The question is which of 16 crystals of four elements has a volume per atom of 10.7 Å³, within 0.7 Å³. The volume per atom is calculated for one candidate at a time with r2SCAN in the unnamed plane-wave code.

The candidates are listed below together with their mean atomic mass, which is known in advance.

| candidate | structure | mean atomic mass (u) |
|---|---|---|
| TaWMoP3 | R3 | 92.3 |
| Zn3Ge2As2O2 | I4/mmm | 58.1 |
| ScAlGa2O6 | P1 | 30.7 |
| Na2Sb2S3O3 | R3 | 43.4 |
| TiSnPb2O6 | R3m | 67.7 |
| MgBiSbO6 | P4_2nm | 50.1 |
| Y4AlGaN6 | Cm | 44.7 |
| In5Sb2AsP2 | Cm | 95.4 |
| ZrSiGe2O8 | Cmmm | 32.7 |
| ZnBe2CdTe4 | Cm | 88.3 |
| LuGaIn2O6 | P-6m2 | 57.0 |
| LaGa2BiO6 | I-42m | 58.3 |
| SrTa2PbO6 | P4/mmm | 75.3 |
| Sc2Ga4FeGe2 | I4/mmm | 63.3 |
| Hf2Ti3MoN6 | Cm | 56.7 |
| NiRuSiGe | Pm | 65.1 |

The choice of the next candidate is guided by earlier results for crystals of four elements, in which a higher mean atomic mass is mostly accompanied by a larger volume per atom.

The first candidate is LaGa2BiO6, with a calculated volume per atom of 11.6 Å³. As the value is too high, a candidate with a lower mean atomic mass is selected, namely Hf2Ti3MoN6, with 56.7 u. Its result is 10.4 Å³. The crystal thus meets the target of 10.7 Å³, and the search concludes.